## Looking through films with (001) faces for the right minimum direct gap

Among 14 films with (001) faces, I'm looking for one whose minimum direct gap comes to 3.793 eV, within 0.100 eV. Method: LDA in VASP 6.6.1, one candidate per run. We already have the mean nearest-neighbour distance for all candidates from earlier calculations:

| candidate | crystal structure | film | mean nearest-neighbour distance (Å) |
|---|---|---|---|
| Si5S2O8(001) | – | 9 Å, S at the surface | 1.6554 |
| MgSe(001) | rock salt | 10.9 Å | 2.6453 |
| ScTaO4(001) | P2/c | 5.1 Å | 1.8895 |
| InCl(001) | – | 9 Å, In at the surface | 2.7751 |
| Mg2SO(001) | – | 8 Å, S at the surface | 2.1163 |
| Sn2Pb3S5(001) | – | 15 Å, Sn at the surface | 2.7477 |
| SiO2(001) | P4_32_12 | 15.5 Å | 1.5977 |
| TiO2(001) | I4_1/amd | 11.8 Å | 1.9149 |
| BaSnPbO4(001) | – | 13 Å, Pb at the surface | 2.2131 |
| AgTcO4(001) | I4_1/a | 5.5 Å | 1.8133 |
| MgO(001) | rock salt | 10.4 Å | 2.0751 |
| LiF(001) | rock salt | 5.9 Å | 1.9402 |
| SrS(001) | – | 9 Å, Sr at the surface | 2.9275 |
| LiBeAs(001) | P4/nmm | 18.2 Å | 2.4065 |

Earlier results for films with (001) faces show that those with a larger mean nearest-neighbour distance mostly have a smaller minimum direct gap. That guides which candidate to try. Candidate 1 is MgSe(001), with a minimum direct gap of 2.287 eV. Too low. Going to a smaller mean nearest-neighbour distance, I picked BaSnPbO4(001) (2.2131 Å), which gives 2.779 eV. That's too low, so next is a crystal with a smaller mean nearest-neighbour distance: LiF(001), at 1.9402 Å. It gives 7.210 eV. A straight line through the last two results puts the target at a mean nearest-neighbour distance of about 2.1506 Å. Among the remaining candidates, Mg2SO(001) comes nearest, at 2.1163 Å. It gives 1.095 eV. The last two results, joined by a straight line, point to a mean nearest-neighbour distance of about 2.0386 Å. Among the candidates left, MgO(001) is nearest, with 2.0751 Å, and gives 3.773 eV. That is the one. Finished after five runs.